# A search among crystals with the wurtzite structure for a prescribed minimum direct gap

The target is a minimum direct gap of 7.46 eV ± 0.10 eV. Among 9 crystals with the wurtzite structure, candidates are calculated one by one using PW91 (SIESTA). Earlier calculations give the mean nearest-neighbour distance of each candidate:

| candidate | mean nearest-neighbour distance (Å) |
|---|---|
| MgTe | 2.83 |
| BeO | 1.65 |
| GaP | 2.40 |
| InP | 2.59 |
| SiGe | 2.43 |
| AlP | 2.39 |
| AlN | 1.91 |
| BP | 1.98 |
| MgSe | 2.61 |

Earlier results for crystals with the wurtzite structure show that a larger mean nearest-neighbour distance mostly accompanies a smaller minimum direct gap. This trend guides the choice of candidates.

For MgSe, the first candidate, the calculated minimum direct gap is 2.59 eV.

The result is too low. Next is a crystal with a smaller mean nearest-neighbour distance: BeO, with 1.65 Å. It gives 7.48 eV.

As this result lies within tolerance of the target value, this crystal is the one sought.